This record covers a search among 13 films with (0001) faces for a work function of 2.327 eV within 0.090 eV. The work function of each candidate was calculated individually, using AM05 in SIESTA 5.4.2. From earlier calculations, the mean nearest-neighbour distance was available for every candidate:

```
candidate	crystal structure	film	mean nearest-neighbour distance (Å)
Cu6SnSb(0001)	–	8 Å, Sb at the surface	2.587
Mg2PtSn(0001)	P6_3/mmc	12.6 Å	2.724
Zr3Al(0001)	P6_3/mmc	10.0 Å	2.970
Li2Mg(0001)	–	15 Å, Mg at the surface	3.049
Li2Mn(0001)	–	15 Å, Mn at the surface	2.881
Al3Ni2(0001)	R-3m	9.9 Å	2.490
Li(0001)	–	15 Å, Li at the surface	2.998
NaBi3(0001)	P6_3/mmc	11.2 Å	3.382
LiHg3(0001)	–	7 Å, Hg at the surface	2.919
InCu6Sn(0001)	–	8 Å, In at the surface	2.592
LiZn2Hg(0001)	–	7 Å, Zn at the surface	2.726
AlCu6Sn(0001)	–	8 Å, Al at the surface	2.580
La(0001)	P6_3/mmc	21.2 Å	3.598
```

Previous results for films with (0001) faces had shown that a larger mean nearest-neighbour distance was mostly accompanied by a smaller work function, and the next pick was based on this. A first calculation for Li2Mg(0001) returned 3.349 eV. Since the value exceeded the target, NaBi3(0001) was chosen for its larger mean nearest-neighbour distance of 3.382 Å. The result was 3.469 eV. Against expectation from the mean nearest-neighbour distance, the result for NaBi3(0001) moved away from the target. The search was continued. To bring the value down, a larger mean nearest-neighbour distance was needed. La(0001), at 3.598 Å, was calculated and returned 2.305 eV. This crystal matched the requirement, and the search ended after three runs.